I searched for the pressure at which the lattice parameter c of ZrHfPb2O6 (P4/mmm) is 8.16 Å, give or take 0.01 Å, using PBEsol in VASP. For the setting itself, the options are limited to 0, 3, 6 and 9 GPa.

At 0 GPa, the first result was 8.25 Å.

With the current value too high, and given that pressure usually shortens the lattice parameters, the sensible next step was 6 GPa. It produced 8.16 Å.

That was close enough, so the search ended after two runs.